This protocol describes a search through 14 films that contain arsenic for an ionisation energy of 3.818 eV, within 0.100 eV. The candidates are calculated one by one with GPAW at the PBE0@PBE level. All structures come from a preceding relaxation carried out with PBEsol. We begin from values obtained in earlier calculations. The band gap of each candidate is shown below.

| candidate | crystal structure | film | band gap (eV) |
|---|---|---|---|
| KSnAs(10-10) | – | 7 Å, As at the surface | 1.535 |
| In2SbAs(110) | – | 9 Å, Sb at the surface | 1.861 |
| Ga3As2P(11-20) | P3m1 | 9.9 Å | 2.078 |
| Al6SbAsP4(010) | Cm | 17.9 Å | 1.849 |
| Al2InAsP2(11-20) | P3m1 | 10.0 Å | 2.279 |
| Ir2SbAsS2(001) | P2_1 | 17.7 Å | 1.704 |
| Al2GaAs2P(11-20) | P3m1 | 4.0 Å | 3.294 |
| In2AsP(11-20) | P3m1 | 4.2 Å | 3.193 |
| AlGaSbAs(11-20) | R3m | 8.3 Å | 1.987 |
| Cd2As2O7(110) | – | 11 Å, O at the surface | 4.477 |
| Ga5SbAs4(100) | Imm2 | 8.1 Å | 2.149 |
| AlBAs2(11-20) | R3m | 7.4 Å | 1.993 |
| NaSrAs(10-10) | P-62m | 20.2 Å | 1.742 |
| AlGaIn2As3P(010) | Cm | 4.1 Å | 3.009 |

For films that contain arsenic, earlier results indicate that the ionisation energy is mostly higher when the band gap is larger. The next candidate is chosen with this in mind. We start with Al2GaAs2P(11-20) and obtain an ionisation energy of 6.381 eV. We are above the target and go to a smaller band gap: the calculation for KSnAs(10-10), with a band gap of 1.535 eV, yields 3.806 eV. Hence this crystal is the one we set out to find, and the search ends.